This search goes through 14 crystals that contain silicon to find one with a minimum direct gap of 1.18 eV, within 0.10 eV. The minimum direct gap is calculated with LDA in VASP, one candidate at a time. The structures used here were relaxed beforehand with a different method, HSE06. To guide the choice, the table below gives the known mean atomic mass for every candidate.

```
candidate  structure  mean atomic mass (u)
HfSiO4         F-43m                  45.1
TiSiO4         F-43m                  23.3
SiGeN2O           Cc                  28.9
SiGeO4         F-43m                  27.5
Si3N4         P6_3/m                  20.0
Ag2SiSe3      Cmc2_1                  80.1
TiSiO4          P2_1                  23.3
SiPbO4         F-43m                  49.9
ZnSiAs2        I-42d                  60.8
CdSiN2        Pna2_1                  42.1
ZnSiO3           R-3                  28.3
Cu2SiS3       Cmc2_1                  41.9
SnSiO4         F-43m                  35.1
Cd4SiGeO8       P2/m                  48.5
```

Among crystals that contain silicon, those with a higher mean atomic mass have mostly shown a smaller minimum direct gap in earlier results. That rule guides the choice here. Starting with SiGeO4, the calculation yields 4.31 eV. The value lies above the target. A crystal with a higher mean atomic mass is therefore next: ZnSiAs2, whose mean atomic mass is 60.8 u. It gives 0.98 eV. That falls short, so the next candidate is SiPbO4, with a lower mean atomic mass of 49.9 u. Its result is 1.20 eV. This crystal matches the target, which ends the search after three runs.